## Control of density in LaOF (P4/nmm) by strain along [110] under uniaxial stress

We determine, with PBE+D3 calculations in SIESTA, the strain along [110] under uniaxial stress that brings the density of LaOF (P4/nmm) to 5.96 g/cm³ within 0.01 g/cm³. The available settings are limited to -3.6, -2.4, -1.2 and 0 %.

We start at 0 %, which gives 5.92 g/cm³.

It is known that stretching a crystal usually lowers its density. With the value so far too low, the search moves to −1.2 %, which yields 5.96 g/cm³. This meets the target of 5.96 g/cm³ within the tolerance, and no further runs are needed.